At which pressure does Al2Ga2InSb5 (Imm2) have a band gap of 0.600 eV, within 0.020 eV? Calculations with PBE+D3(BJ) in CP2K provide the answer. The calculations can only be run at the following settings: 0, 2, 4 and 6 GPa.

A first calculation at 2 GPa yields 0.500 eV. The result is too low, but from one point we cannot yet see the direction. A second run at 6 GPa gives 0.659 eV.

A straight line through the last two runs reaches the target at about 4.5 GPa. The nearest setting available is 4 GPa, which gives 0.610 eV. This agrees with the target within the tolerance, which concludes the search.